The task is to find which of 9 crystals that contain nickel has a maximum zone-centre phonon frequency without LO shift of 456.42 cm⁻¹, within 7.00 cm⁻¹. The maximum zone-centre phonon frequency without LO shift is calculated for one candidate at a time, with PBEsol in VASP 6.6.1. Earlier calculations give the mean nearest-neighbour distance of each candidate. The table lists them.

| candidate | structure | mean nearest-neighbour distance (Å) |
|---|---|---|
| FeCoNi | P3m1 | 2.4577 |
| AlNiCu | Pmmm | 2.3845 |
| TaNi2 | I4/mmm | 2.5693 |
| CaNi2Ge2 | I4/mmm | 2.4939 |
| BeNiPt2 | P4/mmm | 2.5252 |
| NiW | P4/mmm | 2.6300 |
| NiP2 | C2/c | 2.1785 |
| In4NiCu | P4/mmm | 2.6635 |
| Zn3Ni2Cu | P4/mmm | 2.4960 |

Among crystals that contain nickel, a larger mean nearest-neighbour distance mostly goes with a lower maximum zone-centre phonon frequency without LO shift. Earlier results show this. The choice of candidate follows from it.

A first calculation for FeCoNi gives 285.17 cm⁻¹. The value falls short. A smaller mean nearest-neighbour distance should help. NiP2 has 2.1785 Å and gives 460.52 cm⁻¹. It matches the target of 456.42 cm⁻¹. The search stops after two runs.